## A target effective hole mass among crystals of space group I-42d

Which of 12 crystals of space group I-42d has an effective hole mass of 1.194 mₑ, within 0.040 mₑ? Candidates are calculated one at a time with r2SCAN in VASP.

The table below collects the minimum direct gap of each candidate, known from previous calculations.

| candidate | minimum direct gap (eV) |
|---|---|
| InAgS2 | 0.81 |
| SrSiAs2 | 1.38 |
| Al2GeSe | 1.72 |
| CaSiN2 | 4.66 |
| CdSiAs2 | 1.08 |
| GaCuTe2 | 0.72 |
| MgGeAs2 | 1.19 |
| ZnSiAs2 | 1.43 |
| MgSiP2 | 1.62 |
| CaTiN2 | 3.05 |
| NaInO2 | 1.92 |
| MgCdO2 | 1.67 |

Previous data on crystals of space group I-42d link a larger minimum direct gap to a larger effective hole mass in most cases, and that steers which candidate comes next. GaCuTe2 is calculated first and gives 0.170 mₑ. Too low. Next is CaTiN2, which has a larger minimum direct gap (3.05 eV), giving 1.182 mₑ. That matches the target within tolerance, and the search ends with this crystal.